A search of crystals of space group C2/m by Young's modulus

Among 14 crystals of space group C2/m, I searched for one with a Young's modulus of 137.42 GPa, within 10.00 GPa. The calculations used MACE-MPA-0 in MACE, one candidate per run. Here is the volume per atom of each candidate, taken from earlier calculations.

```
candidate   volume per atom (Å³)
Co4PtSi10                 13.569
Mn2ZnNi4Ge                12.135
Ge5Se3S2                  21.719
Fe2Ni3Pt3                 13.260
K4AgAuBi2                 36.413
BaSrCuO3                  16.224
ScAlCu2O4                 11.683
In3Ag5O4                  19.842
Ba4NbInO8                 17.283
Mg2SiSn2O8                11.766
Y2Sc5N7                   12.530
ZnCd2O3                   12.452
Cs8TeSeS2                 50.580
Zr4HfN5                   12.127
```

Among crystals of space group C2/m, a larger volume per atom mostly goes with a lower Young's modulus. That is what earlier results show. It guided my choice here.

1. I started with K4AgAuBi2, which gives 21.80 GPa.
2. The value is too low. Next came Ge5Se3S2, with a smaller volume per atom of 21.719 Å³. That gives 82.98 GPa.
3. The result is below the target. I moved to a crystal with a smaller volume per atom, BaSrCuO3 with 16.224 Å³. It comes out at 118.56 GPa.
4. The last two results, on a straight line, reach the target at a volume per atom near 13.311 Å³. Among the candidates left, Fe2Ni3Pt3 is nearest with 13.260 Å³. It comes out at 199.42 GPa.
5. That is too high. So the next candidate has a larger volume per atom: Co4PtSi10, at 13.569 Å³. It gives 138.76 GPa.

That matches the target of 137.42 GPa. The search ends with this crystal, after five runs.